Ti2SiSnO8 (Pmmm): setting the lattice parameter c by varying the pressure

A lattice parameter c of 6.33 Å, within 0.01 Å, is targeted for Ti2SiSnO8 (Pmmm) by varying the pressure. All runs were made in LAMMPS with rigid-ion Morse. Calculations can be carried out at 0, 4, 8 and 16 GPa only.

At 4 GPa, a value of 6.42 Å is obtained.

The value so far is too high. Since pressure usually shortens the lattice parameters, the next run uses 8 GPa, which gives 6.39 Å.

A straight line through the last two runs reaches the target at about 16.0 GPa. The nearest available setting is 16 GPa, which gives 6.33 Å.

The target of 6.33 Å is thus met within tolerance, and the search stops here.